# The Poisson's ratio of SiO2 (rutile) as a function of biaxial strain in the (001) plane

Calculations with PBEsol in Quantum ESPRESSO 7.5 are used to answer one question: at which biaxial strain in the (001) plane does SiO2 (rutile) reach a Poisson's ratio of 0.213, within 0.002? Only a fixed set of settings can be run: -3, -2, -1 and 0 %.

At 0 %, the starting point, the value comes out as 0.208.

The opening run, at one extreme of the settings, fell short of the target. Because of this, only settings on one side are left. We try -2 % next and obtain 0.229.

The runs at -2 % and 0 % bracket the target. A run at -1 %, which lies between them, gives 0.219.

The search ends without a match. The results for -1 % and 0 % bracket 0.213, yet neither falls within the tolerance. We keep 0 % as the closest, at 0.208. A linear estimate places the target near -0.5 %.

The table below lists every run described above, in the order in which it was made.

```
strain (%),Poisson's ratio
0,0.208
-2,0.229
-1,0.219
```